Search over biaxial strain in the (001) plane for a set volume per atom of Ti4CN3 (Cmmm)

Question: at which biaxial strain in the (001) plane does the volume per atom of Ti4CN3 (Cmmm) reach 9.751 Å³, within 0.020 Å³? Calculations with CHGNet 0.3.0 in the chgnet package are used to find out. The available settings are -2, -1, 0, +1 and +2 %, and no others can be run.

The first setting tried is 0 %, which gives 9.721 Å³. Current value too low. As stretching a crystal usually gives it more volume, +2 % is the setting to try now. It gives 9.890 Å³. The runs at 0 % and +2 % bracket the target. A run at +1 % in between gives 9.802 Å³. Neighbouring settings 0 % and +1 % bracket 9.751 Å³, and neither result is within the tolerance. So no setting is found. 0 % comes closest with 9.721 Å³. Interpolating linearly gives about +0.4 % for the target.